At which share of Zn replaced by Cd does the density of Zn5TeS4 (I-4m2) reach 4.812 g/cm³, within 0.020 g/cm³? Calculations with PET-OMat-S in UPET 0.3.1 answer this. Results can be obtained at 0, 40, 60, 80 and 100 % only.

The search begins at 0 %, which gives 4.415 g/cm³. The first run used a setting at one end of the range. Its value was too low. Only settings on one side remain. The next run uses 60 %. It gives 4.739 g/cm³.

By a straight line through the last two results, the target lies at about 74 %. The nearest setting available is 80 %. There the result is 4.800 g/cm³. This matches the target of 4.812 g/cm³ within the tolerance. The search stops here.

All runs are listed below in the order they were made.

```
share replaced (%)  density (g/cm³)
0                             4.415
60                            4.739
80                            4.800
```